Among 10 films with (100) faces, I searched for an electron affinity of 4.0 eV within 0.1 eV, running PBEsol in GPAW for one candidate at a time. For reference, here is the band gap of every candidate, taken from earlier calculations:

```
candidate       crystal structure              film  band gap (eV)
Si5Sn(100)                  I-4m2   4.0 Å, H-capped           1.43
GeSn(100)                    Pmma  10.8 Å, H-capped           0.40
Al5AsP4(100)                 Imm2             7.8 Å           1.28
Cd2Pb3Te5(100)               C2/m            12.8 Å           0.65
LiBeAs(100)                P4/nmm            11.2 Å           1.16
CsHF2(100)                 I4/mcm            12.2 Å           6.40
BaClF(100)                 P4/nmm             4.4 Å           5.63
ScBSe3(100)                 I-4m2             3.6 Å           0.45
In3SbAs2(100)               I-4m2             8.9 Å           0.67
K2HgO2(100)                I4/mmm             7.8 Å           1.40
```

Earlier results for films with (100) faces show that those with a larger band gap mostly have a smaller electron affinity. That guides the choice here.

The calculated electron affinity of CsHF2(100), the first candidate, is 1.1 eV.

That is below target. Next is Si5Sn(100), with a smaller band gap of 1.43 eV. Result: 3.3 eV.

Too low, so next a crystal with a smaller band gap: GeSn(100) (0.40 eV), which gives 4.0 eV.

That is close enough to 4.0 eV to be within the tolerance, so this crystal is the one sought.